# Selecting among point defects in crystals that contain arsenic by change in volume per atom

We seek, among 13 point defects in crystals that contain arsenic, a crystal whose change in volume per atom equals -0.809 % to within 0.200 %, calculating the change in volume per atom of each candidate in turn with VASP using PBEsol.

Earlier calculations provide the distance to the site's neighbours for every candidate, as summarised below.

```json
[
  {"candidate": "YCuAsP", "crystal structure": "P4/nmm", "defect": "25% Pb", "mean distance to neighbours (Å)": 2.9248},
  {"candidate": "GaAlAs2", "crystal structure": "F-43m", "defect": "25% Sn", "mean distance to neighbours (Å)": 2.6313},
  {"candidate": "TaNbAsP", "crystal structure": "Imm2", "defect": "Zr-doped, cell of 36 atoms", "mean distance to neighbours (Å)": 2.6055},
  {"candidate": "GaInAsP", "crystal structure": "Cm", "defect": "S-doped, cell of 24 atoms", "mean distance to neighbours (Å)": 2.5599},
  {"candidate": "Ga2InAs2P", "crystal structure": "P3m1", "defect": "25% Se", "mean distance to neighbours (Å)": 2.6790},
  {"candidate": "AlTlAsP", "crystal structure": "P3m1", "defect": "Cd-doped, cell of 36 atoms", "mean distance to neighbours (Å)": 2.5543},
  {"candidate": "RbZn4As3", "crystal structure": "P4/mmm", "defect": "Cs-doped, cell of 32 atoms", "mean distance to neighbours (Å)": 3.9173},
  {"candidate": "Ga5SbAs4", "crystal structure": "R3m", "defect": "Zn-doped, cell of 30 atoms", "mean distance to neighbours (Å)": 2.4410},
  {"candidate": "AlGaInAs3", "crystal structure": "Imm2", "defect": "6.67% Se", "mean distance to neighbours (Å)": 2.6372},
  {"candidate": "SrCd2As2", "crystal structure": "P-3m1", "defect": "Li-doped, cell of 30 atoms", "mean distance to neighbours (Å)": 2.6904},
  {"candidate": "NbAs2", "crystal structure": "C2/m", "defect": "12.5% Si", "mean distance to neighbours (Å)": 2.6503},
  {"candidate": "InPd5As", "crystal structure": "P4/mmm", "defect": "Pt-doped, cell of 28 atoms", "mean distance to neighbours (Å)": 2.8283},
  {"candidate": "AlBAs2", "crystal structure": "P-4m2", "defect": "16.7% Si", "mean distance to neighbours (Å)": 2.3520}
]
```

Among point defects in crystals that contain arsenic, earlier results indicate that a larger distance to the site's neighbours mostly goes together with a larger change in volume per atom, which served as a guide in selecting the next candidate.

S-doped GaInAsP is taken as the first candidate and yields -0.194 %. As the result exceeds the target, the search turns to a crystal with a smaller distance to the site's neighbours, namely Zn-doped Ga5SbAs4 (2.4410 Å), and obtains -0.911 %. This crystal is therefore the one that was sought, and the search ended there.